**Selecting one of the crystals of space group C2/m by its effective electron mass**

An effective electron mass of 0.254 mₑ, within 0.020 mₑ, is sought among 12 crystals of space group C2/m. Candidates are calculated one after another with PBE in Quantum ESPRESSO 7.5. The calculations used structures relaxed beforehand with PBEsol. Earlier calculations provide the minimum direct gap of all candidates. They are collected in the table below.

```
candidate   minimum direct gap (eV)
AlIn2Cu3O6                    1.338
GeSn3O8                       0.984
In2Ge2O7                      2.101
Hf2In2O7                      2.732
In2Si2O7                      2.965
Sc2AlN3                       1.294
Li4BrCl3                      5.665
HfTiO4                        3.050
Sr2HfSnO6                     4.321
Y5InN6                        1.140
Li5SbO5                       3.465
Zr3Hf2O10                     3.698
```

In crystals of space group C2/m, the minimum direct gap and the effective electron mass mostly rise together, as earlier results show. Those with a larger minimum direct gap thus tend to have a larger effective electron mass. This guided the search.

The first calculation, for In2Si2O7, gives 0.362 mₑ. This lies above the target. A smaller minimum direct gap is needed. In2Ge2O7 has 2.101 eV and gives 0.244 mₑ. This crystal is therefore the one sought.